## Finding the biaxial strain in the (10-10) plane that gives Al2GaN3 (P3m1) a chosen mean nearest-neighbour distance

We want to find the biaxial strain in the (10-10) plane at which Al2GaN3 (P3m1) has a mean nearest-neighbour distance of 1.921 Å, give or take 0.001 Å. To find it, we run PBE calculations in CP2K 2026.2. The available settings are limited to -0.75, 0, +0.75 and +1.5 %.

Starting at 0 %, the result is 1.911 Å. Our current value is too low, and stretching a crystal usually moves its atoms apart. The search therefore moves to +1.5 %, which gives 1.925 Å. A linear estimate from the last two runs points to about +1.07 %. The nearest setting we can use is +0.75 %, and it gives 1.919 Å. The target of 1.921 Å sits between the results for +0.75 % and +1.5 %, two neighbouring settings, but neither comes within the tolerance. The search therefore ends with no setting found. The closer result belongs to +0.75 % at 1.919 Å, and a straight line between the two gives about +1.00 % as the point where the target would be met.